Among 13 crystals that contain tellurium, a crystal with an elastic constant C12 of 57 GPa, within 2 GPa, is sought. Candidates are calculated one after the other with Stillinger-Weber in LAMMPS. Values of volume per atom from earlier calculations are given below for each candidate.

| candidate | volume per atom (Å³) |
|---|---|
| Hg5Te4Se (I-4) | 32.514 |
| Hg4Te2SeS (R3m) | 29.916 |
| Cd2TeS (I-42d) | 29.074 |
| Cd4Hg2Te5Se (P3m1) | 32.812 |
| Cd3HgTe2SeS (P3m1) | 29.895 |
| Zn2Cd2Te2SeS (P3m1) | 27.309 |
| Zn4HgTe2Se3 (R3m) | 25.767 |
| CdHg7Te2S6 (P3m1) | 26.904 |
| Zn7HgTe2S6 (P3m1) | 22.771 |
| Zn2CdHgTe4 (P3m1) | 30.950 |
| Hg8Te2Se3S3 (P3m1) | 28.147 |
| Zn6Te3SeS2 (P31m) | 24.720 |
| ZnCd3Te4 (P-43m) | 32.518 |

In choosing candidates, use is made of earlier results for crystals that contain tellurium, in which a lower elastic constant C12 was mostly found where the volume per atom was larger. A first calculation was made for Zn2CdHgTe4, giving 38 GPa. To bring the result up, a candidate with a smaller volume per atom is needed. The next calculation is for Zn2Cd2Te2SeS, with a volume per atom of 27.309 Å³, and gives 39 GPa. The value is too low. The search moves to a smaller volume per atom. For Zn6Te3SeS2, with 24.720 Å³, the result is 79 GPa. Drawing a straight line through the last two results gives a volume per atom of about 26.144 Å³ for the target. Among those left, Zn4HgTe2Se3 (25.767 Å³) is nearest, and it yielded 56 GPa. This crystal is therefore taken to be the one sought, and the search is concluded after four runs.